At which biaxial strain in the (001) plane does the volume per atom of Ti5C2N3 (C2/m) come to 9.71 Å³, within 0.01 Å³? Calculations with PBEsol in GPAW answer this. The set of permitted settings is 0, +0.5, +1 and +1.5 %. Runs outside this set are not possible.

A first calculation at 0 % returns 9.56 Å³.

Status: too low. Because stretching a crystal usually gives it more volume, the search moves to +0.5 %, which yields 9.63 Å³.

A straight line through the last two runs reaches the target at about +1.07 %. The nearest available setting is +1 %, which gives 9.71 Å³.

This satisfies the tolerance, so no further runs are needed. Total: three runs.